The 10 crystals that contain niobium considered here are calculated one at a time with PBEsol in VASP, until one gives a formation energy of -3.0734 eV/atom within 0.0800 eV/atom.

The following table gives, for each candidate, the mean nearest-neighbour distance as found in earlier calculations.

```
candidate           mean nearest-neighbour distance (Å)
TiTaNbCo9 (P4mm)                                  2.507
Nb2V2WC5 (R-3m)                                   2.137
Ti4NbN5 (R-3m)                                    2.110
Hf2NbVO8 (Cmm2)                                   1.997
TiNbSn2O6 (I4mm)                                  2.004
Ta5NbN3 (Cm)                                      2.138
NbCrS4 (Cmmm)                                     2.326
HfTaNb2N4 (R-3m)                                  2.194
Ta3Nb2Ru5 (P4/mmm)                                2.700
NbAu3Se4 (P-43m)                                  2.528
```

Among crystals that contain niobium, a larger mean nearest-neighbour distance has mostly gone with a higher formation energy in earlier results, and the choice is guided by this.

Ta3Nb2Ru5 is taken first. Its formation energy is -0.2462 eV/atom. The value lies above the target, so Hf2NbVO8, whose mean nearest-neighbour distance of 1.997 Å is smaller, is calculated next, giving -3.0819 eV/atom. The result falls within the tolerance of the target, so this is the crystal being sought.